For NbAlRu2 (Heusler), the pressure is to be found at which the mean nearest-neighbour distance comes to 2.6363 Å, with a tolerance of 0.0008 Å. The runs are done with PBEsol in Quantum ESPRESSO 7.5. No settings other than 0, 1.5, 3 and 4.5 GPa are accessible for the runs.

First, 0 GPa is tried. This gives 2.6511 Å. It is known that pressure usually brings the atoms closer together. With the current value too high, the search was therefore moved to 1.5 GPa, which gave 2.6460 Å.

A straight line through the last two runs reaches the target at about 4.4 GPa. The nearest available setting, 4.5 GPa, gives 2.6359 Å. This result is accepted, as it falls within the tolerance of the target. The search required three runs.